Our task is to find, among 11 films with (001) faces, a crystal with an ionisation energy of 6.50 eV, within 0.10 eV. Each candidate gets its own PBE calculation in CP2K. The table below collects the band gap of each candidate, as earlier calculations give it.

<table>
<tr><th>candidate</th><th>crystal structure</th><th>film</th><th>band gap (eV)</th></tr>
<tr><td>PbSe(001)</td><td>rock salt</td><td>15.3 Å</td><td>0.76</td></tr>
<tr><td>HfGeO4(001)</td><td>I4_1/a</td><td>7.8 Å</td><td>3.42</td></tr>
<tr><td>HfSnO4(001)</td><td>P2/c</td><td>7.9 Å</td><td>1.86</td></tr>
<tr><td>ZnF2(001)</td><td>rutile</td><td>4.8 Å</td><td>3.92</td></tr>
<tr><td>TaNO(001)</td><td>C2/m</td><td>19.3 Å</td><td>1.73</td></tr>
<tr><td>ZrHfO4(001)</td><td>P2_1</td><td>5.3 Å</td><td>3.03</td></tr>
<tr><td>Sc2AlN3(001)</td><td>Immm</td><td>9.2 Å</td><td>0.96</td></tr>
<tr><td>GeO2(001)</td><td>rutile</td><td>7.2 Å</td><td>0.40</td></tr>
<tr><td>SrI2(001)</td><td>Pnma</td><td>8.5 Å</td><td>2.27</td></tr>
<tr><td>MgGeO3(001)</td><td>C2/m</td><td>11.5 Å</td><td>1.25</td></tr>
<tr><td>ScNbO4(001)</td><td>I4_1/a</td><td>5.3 Å</td><td>3.70</td></tr>
</table>

If we look at earlier results for films with (001) faces, a larger band gap mostly comes with a higher ionisation energy. We choose the next candidate with that in mind. The first candidate is ZrHfO4(001), which gives 4.66 eV. The result is below the target, so we go for a larger band gap. With ZnF2(001), at 3.92 eV, we get 7.98 eV. The linear estimate from our last two results points to a band gap of about 3.52 eV. We take HfGeO4(001), nearest at 3.42 eV, and get 7.49 eV. Here the search comes up empty. The rule and the data so far tell us to look for a band gap between 3.03 eV and 3.42 eV. We go through the remaining candidates, and none of them lies there. Of all the results, the value for HfGeO4(001), 7.49 eV, comes nearest.